For Ni3PdSi2Ge2 (Pm), runs with PBE+rVV10L in VASP search for the biaxial strain in the (100) plane that brings the density to 7.38 g/cm³, within 0.01 g/cm³. At settings other than 0, +0.8, +1.6 and +2.4 %, no runs can be done.

A first calculation at +1.6 % returns 7.24 g/cm³. So far the result is too low. Because stretching a crystal usually lowers its density, the search turns to +0.8 %. The run there gives 7.31 g/cm³.

Following a straight line through the last two runs leads to about 0.00 %. At 0 %, nearest to that, the result is 7.38 g/cm³. The target of 7.38 g/cm³ is met within the tolerance, and the search is complete after three runs.